# Screening crystals that contain arsenic by transverse speed of sound

The task is to find, among 14 crystals that contain arsenic, one whose transverse speed of sound is 2.356 km/s within 0.060 km/s. The transverse speed of sound comes from PBEsol calculations in VASP 6.6.1, run for one candidate at a time.

For each candidate, the mean nearest-neighbour distance from earlier calculations is as follows.

| candidate | structure | mean nearest-neighbour distance (Å) |
|---|---|---|
| TaSiAs | P4/nmm | 2.5964 |
| In4Sb2AsP | R3m | 2.6710 |
| AlIn3SbAsP2 | Cm | 2.5100 |
| GaInAs2 | P-4m2 | 2.5138 |
| SrZnAsF | P4/nmm | 2.5119 |
| Al3CuAs2S2 | P-4m2 | 2.3514 |
| Al3In2As2P3 | R3m | 2.4122 |
| Mg3As2 | P-3m1 | 2.6654 |
| In2AsP | Pmn2_1 | 2.5673 |
| In4Sb3As | P-4m2 | 2.7626 |
| B3SbAsP | P3m1 | 2.0431 |
| MnPtAs | half-Heusler | 2.5650 |
| LiHgAs | half-Heusler | 2.7156 |
| Al2In2Sb3As | Pmm2 | 2.6504 |

In earlier results for crystals that contain arsenic, the mean nearest-neighbour distance and the transverse speed of sound mostly move in opposite directions. A larger mean nearest-neighbour distance therefore points to a lower transverse speed of sound, and that guides the choice.

First up is SrZnAsF. Its transverse speed of sound comes out at 2.464 km/s. The result is above the target, so I moved to a crystal with a larger mean nearest-neighbour distance, namely GaInAs2 at 2.5138 Å. It gives 2.413 km/s. That is within the tolerance, so this crystal is the one being looked for.